The aim is to find, among 14 crystals of space group P6_3/mmc, a crystal whose maximum zone-centre phonon frequency without LO shift comes to 847.53 cm⁻¹ within 30.00 cm⁻¹. The maximum zone-centre phonon frequency without LO shift of one candidate at a time is calculated with r2SCAN+rVV10 in VASP. For each candidate, the volume per atom is already available from earlier calculations and is collected in the table that follows.

| candidate | volume per atom (Å³) |
|---|---|
| MoTe2 | 25.8 |
| MoSe2 | 20.7 |
| GeC | 16.2 |
| SiC | 14.8 |
| GaP | 24.4 |
| CrSe2 | 19.0 |
| BAs | 18.4 |
| InTe | 36.1 |
| MoS2 | 18.1 |
| MgAgBO3 | 10.4 |
| WTe2 | 25.7 |
| TiS2 | 19.6 |
| VTe2 | 26.4 |
| VSe2 | 20.7 |

Earlier results for crystals of space group P6_3/mmc show that those with a larger volume per atom mostly have a lower maximum zone-centre phonon frequency without LO shift, and this guided the choice of candidates.

Calculating CrSe2 first yields a maximum zone-centre phonon frequency without LO shift of 407.23 cm⁻¹. The value falls short, so MgAgBO3 is calculated next, as its volume per atom of 10.4 Å³ is smaller. This gives 1226.64 cm⁻¹. The last two results, joined by a straight line, point to a volume per atom of about 14.4 Å³. Since SiC comes nearest among those left, with 14.8 Å³, it is calculated next and gives 1023.42 cm⁻¹. Drawing a straight line through the two most recent results places the target near a volume per atom of 18.6 Å³. The nearest remaining candidate is BAs (18.4 Å³), which yields 844.62 cm⁻¹. That result matches the target of 847.53 cm⁻¹, so this crystal is the one that was sought.